## What biaxial strain in the (001) plane gives AlRu (CsCl type) the wanted in-plane stress

Aim of these runs: find the biaxial strain in the (001) plane at which the in-plane stress of AlRu (CsCl type) comes to -4.847 GPa within 0.900 GPa. Method: MACE-MPA-0, program: MACE. Runs are possible at -2.4, -1.2, +1.2 and +2.4 % only, so I have to work with those points.

I start at -2.4 %, which gives -9.898 GPa.

The last result is too low, and more stretching needs more tensile stress. I therefore chose -1.2 % as the next setting. Result: -4.963 GPa.

This is close enough to -4.847 GPa, and the search ends.